Task: among 10 crystals that contain molybdenum, find one with a density of states near the Fermi level of 0.350 states/eV per atom ± 0.060 states/eV per atom. Each candidate is calculated separately with MS2 in GPAW.

Table: volume per atom of each candidate, from earlier calculations.

```
candidate         volume per atom (Å³)
WMo2 (I4/mmm)                   15.528
MoP (WC type)                   14.370
TiMo (CsCl type)                15.621
Mo3Si (Fm-3m)                   14.601
NbMo (CsCl type)                16.480
HfMo (CsCl type)                17.795
MoSi2 (I4/mmm)                  13.406
MoN (WC type)                    9.995
WMo (CsCl type)                 15.534
MoP (NiAs type)                 14.388
```

Guide for the choice: in earlier results for crystals that contain molybdenum, the density of states near the Fermi level was mostly higher where the volume per atom was larger.

The first candidate is WMo, with a density of states near the Fermi level of 0.488 states/eV per atom. The result is above the target. We move to a smaller volume per atom and take Mo3Si (14.601 Å³), which gives 0.671 states/eV per atom. The result for Mo3Si moved away from the target, against the rule of thumb, so the volume per atom is not all that matters. Since that is too high, MoSi2, with a smaller volume per atom of 13.406 Å³, is next. Result: 0.076 states/eV per atom. A straight line through the last two results gives a target volume per atom of about 13.956 Å³. MoP (WC type), at 14.370 Å³, is the closest one left and yields 0.382 states/eV per atom. The crystal fits the target 0.350 states/eV per atom. The search is finished.